We look for the share of Co replaced by Zn that brings the maximum atomic spin moment of MnCo6Pt (P4/mmm) to 2.25 μB. A deviation of 0.07 μB is allowed. The method is PW91, in FLEUR. The structures come from an earlier relaxation with PBEsol. We can run the calculation at 0, 4.17, 8.33 and 16.67 % only.

Start at 0 %. The result is 1.49 μB.

The first value was too low, and it came from an end setting. Only one direction is open. The next run uses 4.17 % and gives 2.22 μB. The result is close enough to 2.25 μB. The search ends after two runs.